### Searching crystals that contain silver for a chosen band gap

There are 16 crystals that contain silver to choose from, and the one wanted has a band gap of 1.485 eV, to within 0.090 eV. Its band gap is found by calculations with TASK in GPAW, done for one candidate after another. A separate method, HSE06, was used to relax the crystal structures before these calculations were made. The following table gives the mean atomic mass of all candidates, which is known beforehand.

| candidate | mean atomic mass (u) |
|---|---|
| CuAgHgSiTe4 (I-4) | 113.81 |
| In2CuAgS4 (I-4) | 66.16 |
| AlAgTe2 (I-42d) | 97.51 |
| AlAgSe2 (I-42d) | 73.20 |
| AgGaS2 (I-42d) | 60.43 |
| GaAgTe2 (I-42d) | 108.20 |
| CdCuAgSiTe4 (I-4) | 102.79 |
| YScAg2S4 (Cmm2) | 59.73 |
| ZnAg2SiS4 (I-4) | 54.68 |
| CdAg2SnS4 (Pmn2_1) | 71.89 |
| AlCd2AgS4 (I-42m) | 60.99 |
| CdAg2GeS4 (Pmn2_1) | 66.13 |
| CuAgHgSiS4 (I-4) | 66.04 |
| Ag3P (ReO3 type) | 88.65 |
| ScAgS2 (I-42d) | 54.24 |
| AgAsSe2 (R3m) | 85.18 |

Among crystals that contain silver, the band gap has mostly been found to decrease as the mean atomic mass becomes higher in earlier results, so this helped decide which candidate to try next.

AgGaS2 is calculated first, with a result of 2.360 eV. This is too high, so the next candidate has a higher mean atomic mass: AgAsSe2, with 85.18 u. It gives 0.545 eV. A straight line through the two latest results points to a mean atomic mass near 72.36 u. The remaining candidate closest to this is CdAg2SnS4 (71.89 u). The calculation yields 1.519 eV. This matches the target of 1.485 eV within the tolerance, so the search among the crystals ends here.